**Which of the crystals that contain hydrogen has the wanted volume per atom**

We search 13 crystals that contain hydrogen for a volume per atom of 22.1 Å³, allowing 0.6 Å³. The candidates are calculated one after another with LDA, using VASP 6.6.1.

Each candidate's mean atomic mass is already available, as the table shows.

| candidate | mean atomic mass (u) |
|---|---|
| CaHI (P4/nmm) | 56 |
| NaH (zinc blende) | 12 |
| LuH2 (fluorite) | 59 |
| LuH2 (rutile) | 59 |
| NaH (P6_3/mmc) | 12 |
| VH (rock salt) | 26 |
| HfH3 (Cu3Au type) | 45 |
| LiH (P6_3/mmc) | 4 |
| BaGa2H2 (P-3m1) | 56 |
| Ba2H3I (P-3m1) | 67 |
| LiH (NiAs type) | 4 |
| MgH2 (P6/mmm) | 9 |
| CsH (rock salt) | 67 |

For crystals that contain hydrogen, earlier results show that mean atomic mass and volume per atom mostly rise together: a higher mean atomic mass usually means a larger volume per atom. The choice follows from this.

1. We begin with NaH (zinc blende). Its volume per atom comes out as 16.3 Å³.
2. To bring the value up, we pick a crystal whose mean atomic mass is higher: VH, at 26 u. The result is 7.2 Å³.
3. Contrary to expectation, the result for VH lies further from the target. The mean atomic mass is only a rough guide, and we continue. To bring the value up, we pick a crystal whose mean atomic mass is higher: Ba2H3I, at 67 u. The result is 22.0 Å³.

The search is therefore complete after three runs, and this crystal is the answer.